Finding the share of In replaced by Ga that sets the band gap of InP (zinc blende)

The target is a band gap of 0.471 eV for InP (zinc blende), with a tolerance of 0.050 eV. The share of In replaced by Ga is varied, and each setting is calculated with LDA in PySCF 2.15.1. The crystal structures were relaxed beforehand with another method, PBE. Only the values 0, 25, 50, 75 and 100 % can be sampled in the calculations.

The search begins at 25 %, which gives 0.363 eV. Too low so far. To find the direction, a second run is made at 75 %, giving 0.802 eV. Since the target falls between the values at 25 % and 75 %, the next run is at 50 %. It gives 0.499 eV. This meets the target of 0.471 eV within the tolerance. The search ends. Between the runs, an interpolation puts the exact value of 0.471 eV at about 44.9 %.

Below is the full list of runs, in the order in which they were made.

```
share replaced (%)  band gap (eV)
25                          0.363
75                          0.802
50                          0.499
```